The task here is to find the biaxial strain in the (001) plane that brings the volume per atom of Si3GeC2 (Cm) to 13.54 Å³, with a tolerance of 0.02 Å³. The answer comes from calculations with SevenNet-l3i5 using SevenNet 0.13.0. Calculations are available only at the following settings: -1.5, -0.75, 0, +0.75 and +1.5 %.

At 0 %, the first calculation gives 13.64 Å³. The value so far is too high. Since stretching a crystal usually gives it more volume, the next setting should lie on the side this indicates, so we try -1.5 %. It gives 13.44 Å³. Taking the last two runs and joining them with a straight line, we expect the target at roughly -0.75 %. The closest available setting, -0.75 %, gives 13.54 Å³. With this, the target of 13.54 Å³ is met within the tolerance, and the search is complete.